Finding the pressure that gives Ti3Co3SiGe2 (P-6) a chosen density

The question is which pressure brings the density of Ti3Co3SiGe2 (P-6) to 7.12 g/cm³, within 0.02 g/cm³. Calculations with PBEsol in Quantum ESPRESSO answer it. The available settings are 0, 4, 8 and 12 GPa. No others can be run.

Starting at 0 GPa yields 6.99 g/cm³.

So far the result is too low. Since pressure raises the density, the next setting is 8 GPa. It gave 7.26 g/cm³.

The linear estimate from the last two runs is about 3.9 GPa. The closest setting on offer is 4 GPa. The result is 7.13 g/cm³.

This is within the tolerance. The search ends.